# Finding the biaxial strain in its plane at which AlSe (single layer) has a given film height

Exercise: at which biaxial strain in its plane does the film height of AlSe (single layer) reach 4.993 Å, within 0.007 Å? We answer this with calculations using PBEsol in GPAW. The runs can be done at -2, -1, 0, +1 and +2 %. No other settings are possible.

The first setting is 0 %. The value there is 4.935 Å. The value falls short of the target. A second point is needed to see the trend. At -1 % we get 4.971 Å. By a linear estimate, the target is reached at about -1.6 %. We take -2 %, the nearest setting. The run gives 5.008 Å. Compare the neighbouring settings -2 % and -1 %. One result lies above 4.993 Å and one below. Neither is within the tolerance, so no setting fits. The nearer result belongs to -2 %: 5.008 Å. A straight line between them meets the target at about -1.6 %.